Among 15 crystals that contain nitrogen, I looked for one with a maximum zone-centre phonon frequency without LO shift of 913 cm⁻¹, within 20 cm⁻¹. I calculated the maximum zone-centre phonon frequency without LO shift with PET-MAD-S 1.6 in UPET, one candidate at a time.

I already had the mean atomic mass of each candidate. The list follows.

\begin{tabular}{lr}
\hline
candidate & mean atomic mass (u) \\
\hline
ScInN2 (I-42d) & 46.95 \\
Ca3BBr3N2 (R32) & 44.31 \\
ZrHf2Nb2N5 (I4mm) & 70.41 \\
Si3Ge3N8 (R3) & 29.59 \\
LaN (rock salt) & 76.46 \\
Zr2N2O (I4/mmm) & 45.29 \\
Al2AsN (P4/mmm) & 35.72 \\
Ti2TaWN2 (P4mm) & 81.42 \\
ScTiN2 (R-3m) & 30.21 \\
BeCuN (P2\_1/c) & 28.86 \\
Zr6CN5 (P-3m1) & 52.45 \\
Sr2ZnN2 (I4/mmm) & 53.73 \\
Ga3In3As2N4 (P3m1) & 63.29 \\
HfTaNb2N4 (P-6m2) & 75.16 \\
LaVN2F2 (Imma) & 42.64 \\
\hline
\end{tabular}

Earlier results show that, among crystals that contain nitrogen, a higher mean atomic mass mostly goes with a lower maximum zone-centre phonon frequency without LO shift. This guided which candidate I tried next. The search began with Ga3In3As2N4, which gave a maximum zone-centre phonon frequency without LO shift of 576 cm⁻¹. To bring the value up, I turned to a crystal with a lower mean atomic mass. That was ScInN2, at 46.95 u, which gave 597 cm⁻¹. The value lies below the target, so I went on to Si3Ge3N8, whose mean atomic mass is lower (29.59 u). It gave 918 cm⁻¹. Since this result is within the tolerance, I stopped here. This is the crystal the search was for.